The aim is to find, among 11 crystals that contain rubidium, one with a minimum direct gap of 8.623 eV (tolerance 0.200 eV). Candidates are calculated one by one using r2SCAN in the unnamed code.

Values of formation energy from earlier calculations are listed for every candidate below.

| candidate | structure | formation energy (eV/atom) |
|---|---|---|
| RbBiF6 | R-3 | -2.399 |
| RbPF6 | R-3 | -3.031 |
| Rb3Na2Br5 | I4/mmm | -1.943 |
| RbBrO3 | R3m | -0.717 |
| RbCa2AsSe | I-4m2 | -1.245 |
| RbSbF6 | R-3 | -2.789 |
| RbMgBi | P4/nmm | -0.619 |
| RbGaSbH | P3m1 | -0.427 |
| Rb2CuAuO2 | C2/m | -0.982 |
| Rb3Bi | Fm-3m | -0.468 |
| RbAsF6 | R-3 | -2.657 |

For crystals that contain rubidium, earlier results link a higher formation energy to a smaller minimum direct gap in most cases, so candidates were chosen with this in mind. Starting with Rb3Na2Br5, the calculated minimum direct gap is 4.555 eV. With the result too low, the next choice is RbPF6, which has a lower formation energy (-3.031 eV/atom). The calculation gives 8.566 eV. This crystal meets the target within the tolerance, and the search finished after two runs.